Problem: at which pressure does the density of Nb2SiC (R-3m) reach 6.891 g/cm³, within 0.020 g/cm³? Calculations with PBE in Quantum ESPRESSO 7.5 answer this. At settings other than 0, 5, 10 and 15 GPa, no runs are possible.

To begin, 0 GPa is tried, giving 6.578 g/cm³. So far the result is too low, and pressure raises the density. This points to 10 GPa as the next setting. It gives 6.903 g/cm³. This is within the tolerance, so the search ends here.